Finding the biaxial strain in the (001) plane that gives BaSrZrTiO6 (Pmm2) a chosen minimum direct gap

Using r2SCAN in VASP 6.6.1, I searched for the biaxial strain in the (001) plane at which BaSrZrTiO6 (Pmm2) has a minimum direct gap of 3.000 eV, with a tolerance of 0.020 eV. The calculations were limited to the settings 0, +1.5, +3 and +4.5 %. Any answer therefore refers to one of these values rather than to a point in between.

Starting at +3 % gives a value of 2.903 eV. The value is below the target, but with only one result the direction is unclear, so I tried 0 % next, which gives 3.135 eV. A linear estimate from the last two runs puts the target at roughly +1.7 %, so the next run was at +1.5 %, the closest setting available. It gives 3.011 eV. The result is within the tolerance of the target, so the search finished after three runs.